Among 8 crystals that contain strontium, the aim was a volume per atom of 12.60 Å³ to within 0.50 Å³. Each candidate was calculated in turn with HSE06 in the unnamed plane-wave code. The known mean atomic mass of all candidates is given below.

\begin{tabular}{lr}
\hline
candidate & mean atomic mass (u) \\
\hline
Sr2AgPt (R3m) & 119.55 \\
SrZn2O3 (Cmmm) & 44.40 \\
BaSr3O4 (Pm-3m) & 58.02 \\
SrAlGaSe4 (P4/nbm) & 71.46 \\
SrCd3O4 (Pm-3m) & 61.11 \\
SrRu2O6 (P-31m) & 42.86 \\
Sr2ScRuO6 (Fm-3m) & 41.73 \\
Sr3CaO4 (Pm-3m) & 45.87 \\
\hline
\end{tabular}

For crystals that contain strontium, a higher mean atomic mass had mostly come with a larger volume per atom in earlier results, so the search followed that trend.

We started with SrCd3O4, which gave 14.00 Å³. To bring the value down, we picked BaSr3O4, with a lower mean atomic mass of 58.02 u, and obtained 18.23 Å³. For BaSr3O4, the value went the wrong way, which showed that the mean atomic mass was not the only factor. We carried on. Since the result was too high, we chose Sr2ScRuO6, with a lower mean atomic mass of 41.73 u. It gave 12.63 Å³. This crystal was the one sought, which ended the search.